# Finding the biaxial strain in the (100) plane that gives Ti2PdPtSi2 (Pmn2_1) the wanted density

For Ti2PdPtSi2 (Pmn2_1), I searched for the biaxial strain in the (100) plane that gives a density of 8.392 g/cm³, within 0.010 g/cm³. The runs used PBE in VASP 6.6.1. I can only run it at 0, +1, +2 and +3 %.

The first run, at +2 %, gives 8.230 g/cm³. The current value is too low. The relevant fact here is that stretching a crystal usually lowers its density. Following it, the next setting is +1 %. That run gives 8.309 g/cm³.

From the last two runs, a linear estimate gives about -0.1 %. The closest available choice is 0 %. The result there is 8.393 g/cm³. That is close enough to the target of 8.392 g/cm³, and I stopped there.

For reference, this is the full list of runs in order.

| strain (%) | density (g/cm³) |
|---|---|
| 2 | 8.230 |
| 1 | 8.309 |
| 0 | 8.393 |